The task is to set the strain along [100] under uniaxial stress so that the volume per atom of NbVO4 (Cmmm) is 10.63 Å³, give or take 0.01 Å³. We use PBEsol calculations in VASP. The runs are limited to -3.6, -2.4, -1.2 and 0 %.

The first result, at 0 %, is 10.77 Å³.
The result was too high, so the setting had to change. From physics, stretching a crystal usually gives it more volume. This points to -1.2 %, which gave 10.69 Å³.
We draw a straight line through the last two results. It meets the target at about -2.1 %. So we run at -2.4 %, the closest available setting, and get 10.63 Å³.
With -2.4 % we get 10.63 Å³, which meets the target. The search is finished after three runs.

The table below lists all runs in the order they were made.

```
strain (%)	volume per atom (Å³)
0	10.77
-1.2	10.69
-2.4	10.63
```